A wanted minimum optical phonon frequency among crystals that contain copper

The search is among 10 crystals that contain copper. The target is a minimum optical phonon frequency of 74 cm⁻¹, within 1 cm⁻¹. Calculations are made singly, with PET-OMat-S in UPET.

For each candidate, bulk modulus has already been calculated. The results are given in the table.

| candidate | bulk modulus (GPa) |
|---|---|
| CuAuBiSb (P3m1) | 74 |
| GaCuSeS (P3m1) | 62 |
| CuAuSb2 (P-3m1) | 77 |
| Zn2Cu5 (R-3m) | 123 |
| CdCu3O4 (Pm) | 96 |
| MnCuTeSe (R3m) | 65 |
| Ni3Cu7Ag2 (P-4m2) | 146 |
| CuRu3 (Pmm2) | 254 |
| Ga2Cu (P4/mmm) | 72 |
| CoCuPdSn (Pmm2) | 125 |

Earlier results are available for crystals that contain copper. They show that those with a higher bulk modulus mostly have a higher minimum optical phonon frequency, and the candidates are chosen accordingly.

1. The first candidate is CuRu3. Its minimum optical phonon frequency comes out as 107 cm⁻¹.
2. Too high a value is found. Next comes Ni3Cu7Ag2, whose bulk modulus is lower, at 146 GPa. The result is 79 cm⁻¹.
3. By a linear estimate, a bulk modulus of about 127 GPa is needed. The closest remaining candidate is CoCuPdSn (125 GPa). The result is 74 cm⁻¹.

This crystal meets the requirement. The search is finished after three runs.